Strain along [010] under uniaxial stress required for a target mean nearest-neighbour distance in GaInN2 (Pmn2_1)

The question was at which strain along [010] under uniaxial stress the mean nearest-neighbour distance of GaInN2 (Pmn2_1) reached 2.0186 Å, within 0.0010 Å. It was answered with PBE calculations in VASP 6.6.1. Runs were available for -2, -1, 0, +1 and +2 %, and only for these.

Starting at -2 %, the calculation returned 2.0046 Å.
The result up to this point was too low, and stretching a crystal usually moves its atoms apart. The search accordingly moved to 0 %, where the value was 2.0135 Å.
A straight line through the last two runs reached the target at about +1.1 %. The nearest available setting was +1 %, which gave 2.0184 Å.
Since this met the target within the tolerance, the search was complete after three runs.